### Search over strain along [0001] under uniaxial stress for a given minimum direct gap of Al3SbAs2 (P3m1)

At which strain along [0001] under uniaxial stress does the minimum direct gap of Al3SbAs2 (P3m1) come to 0.58 eV, within 0.01 eV? Calculations with PW91 in Quantum ESPRESSO 7.5 are used to answer this. Before the present calculations, each structure was relaxed with PBEsol. The available settings are limited to -1.5, -0.75, 0, +0.75 and +1.5 %.

At 0 %, the first calculation gives 0.68 eV. The result lies above the target. With only one run the trend is unknown, so -1.5 % is tried next and gives 0.74 eV. The last step went the wrong way, so the next run is at +0.75 %, on the other side. It gives 0.63 eV. A linear estimate based on the last two runs gives roughly +1.77 %. The next run uses +1.5 %, nearest to that, and yields 0.59 eV. This is within the tolerance, and the search ends here.

The table lists the runs above in the sequence in which they were made.

| strain (%) | minimum direct gap (eV) |
|---|---|
| 0 | 0.68 |
| -1.5 | 0.74 |
| 0.75 | 0.63 |
| 1.5 | 0.59 |